### Search for the share of Ir replaced by Ag at which Ir (fcc) reaches a given mean nearest-neighbour distance

At which share of Ir replaced by Ag does the mean nearest-neighbour distance of Ir (fcc) reach 2.7968 Å, within 0.0070 Å? Calculations with LDA in SIESTA answer this. The available settings are 0, 25, 75 and 100 %. Runs at other settings are not possible.

The first run, at 0 %, gives 2.6917 Å. Result of the first run, at the edge of the range: too low. The search therefore moves to the only side left and runs 25 %, obtaining 2.7273 Å.

The last two runs give a linear estimate of about 74 %, so the next run is at 75 %, the nearest available setting. It gives 2.7956 Å. The result lies within the tolerance of the target, and the search stops after three runs.